## Tuning the band gap of Se (P3_221) through the strain along [11-20] under uniaxial stress

This study searches for the strain along [11-20] under uniaxial stress that brings the band gap of Se (P3_221) to 0.587 eV, to within 0.008 eV, using rSCAN calculations in GPAW 26.7.0. The geometries of the crystals come from an earlier relaxation with PBE+D3(BJ). Only the settings -1.5, 0, +1.5 and +3 % were available for the runs.

A first calculation at 0 % returns 0.642 eV. The first value lies above the target, but with only one point the direction is unclear. A second run at -1.5 % gives 0.591 eV. The value is close enough to the target, and the search ends after two runs.